Finding the strain along [0001] under uniaxial stress that gives MgCdSn2O6 (R3) a chosen minimum direct gap

We want the minimum direct gap of MgCdSn2O6 (R3) to come to 2.514 eV, give or take 0.005 eV, by changing the strain along [0001] under uniaxial stress. Each run is a calculation with r2SCAN in VASP. Only the following settings are available for runs: 0, +1.5, +3 and +4.5 %.

The run at 0 % comes first and gives 2.533 eV.

The result at the extreme setting exceeds the target, which leaves settings on a single side. Of these, +1.5 % is the next to run, and it returns 2.511 eV.

Since this is within the tolerance, the search is finished after two runs.

For the exact value of 2.514 eV, interpolation between the runs gives a setting of about +1.30 %.